The task is to find the strain along [001] under uniaxial stress at which Mg2GaAgTe4 (I-42m) has a volume per atom of 31.66 Å³, within 0.02 Å³. Each trial is a PET-OMAD-S calculation in UPET. Only the settings 0, +1.5, +3 and +4.5 % can be computed. Intermediate values are not available.

We begin at +4.5 % and obtain 31.99 Å³. It is known that stretching a crystal usually gives it more volume. With the present result too high, that points us towards +1.5 %, and the calculation there gives 31.77 Å³. A linear estimate from the last two runs puts the target at roughly 0.0 %. The nearest setting we can use is 0 %, and there the result is 31.65 Å³. This is within the tolerance, so the search stops here.

For reference, the following table gathers every run made in this exercise, in the order performed.

```
strain (%)  volume per atom (Å³)
4.5                        31.99
1.5                        31.77
0                          31.65
```